## Tuning AgGaS2 (I-42d) to a target electron affinity by way of the thickness of a film with (110) faces

Target: an electron affinity of 4.04 eV for AgGaS2 (I-42d), within 0.01 eV, to be reached by adjusting the thickness of a film with (110) faces. Runs use r2SCAN+D4 in the unnamed code. Possible settings: 4.1, 6.1, 8.2 and 10.2 Å only.

Run one is at 6.1 Å and gives 3.79 eV. The result lies below the target, so a second run at 10.2 Å is needed to find the direction. It gives 4.07 eV. Target bracketed by 6.1 Å and 10.2 Å. Next run at 8.2 Å, between them: 4.04 eV. Target reached within the tolerance after three runs, so no further runs are needed.